**Films with (110) faces screened for a given minimum direct gap**

This search went through 11 films with (110) faces to find one with a minimum direct gap of 2.027 eV, within 0.200 eV, with the minimum direct gap obtained for each candidate in turn from r2SCAN calculations in the unnamed code.

For each candidate, the mean nearest-neighbour distance was available from previous calculations. These values are listed here.

\begin{tabular}{lrrr}
\hline
candidate & crystal structure & film & mean nearest-neighbour distance (Å) \\
\hline
SiGeO4(110) & C222\_1 & 15.0 Å & 1.64 \\
LaNbO4(110) & C2/c & 9.8 Å & 1.95 \\
Li2SiO3(110) & Cmc2\_1 & 4.6 Å & 1.67 \\
ScPdSb(110) & half-Heusler & 4.4 Å & 2.58 \\
MgSiP2(110) & I-42d & 8.1 Å & 2.28 \\
KNaSe(110) & half-Heusler & 5.2 Å & 2.97 \\
InAs(110) & zinc blende & 15.1 Å & 2.63 \\
TaAgS3(110) & Cmcm & 13.0 Å & 2.45 \\
AlWO4(110) & C2/m & 4.8 Å & 1.83 \\
BN(110) & zinc blende & 11.5 Å & 1.53 \\
AuSbTe(110) & C2/c & 4.2 Å & 2.70 \\
\hline
\end{tabular}

Among films with (110) faces, earlier results indicated that the minimum direct gap was mostly smaller where the mean nearest-neighbour distance was larger. The search was guided by this.

AlWO4(110) was taken first, and its minimum direct gap came out at 1.299 eV. Since the value was too low, the next candidate had a smaller mean nearest-neighbour distance. This was SiGeO4(110), with a mean nearest-neighbour distance of 1.64 Å, and it gave 5.069 eV. A linear estimate from the last two results placed the target near a mean nearest-neighbour distance of 1.79 Å. The closest remaining candidate was Li2SiO3(110) (1.67 Å), which gave 4.882 eV. The search ended without a match. From the results so far and the rule that guided the search, the wanted crystal was expected to have a mean nearest-neighbour distance between 1.67 Å and 1.83 Å, but none of the untried candidates fell in that range. The closest result was that of AlWO4(110), at 1.299 eV.